# Finding the biaxial strain in the (0001) plane that gives Ga2SeS (P-6m2) a chosen mean nearest-neighbour distance

The question here is which biaxial strain in the (0001) plane gives Ga2SeS (P-6m2) a mean nearest-neighbour distance of 2.405 Å, to within 0.002 Å. Calculations with rev-vdW-DF2, run in VASP 6.6.1, are used to answer it. Calculations are available only at the following settings: -3.6, -2.4, -1.2 and 0 %.

Starting at 0 %, the result is 2.415 Å. The present result is too high, and stretching a crystal usually moves its atoms apart. This points to -2.4 % as the next setting. There the value comes out at 2.393 Å. From the last two results a linear estimate of -1.1 % follows. The nearest available setting to this is -1.2 %, which gives 2.405 Å. That is within the tolerance, and no further run is needed.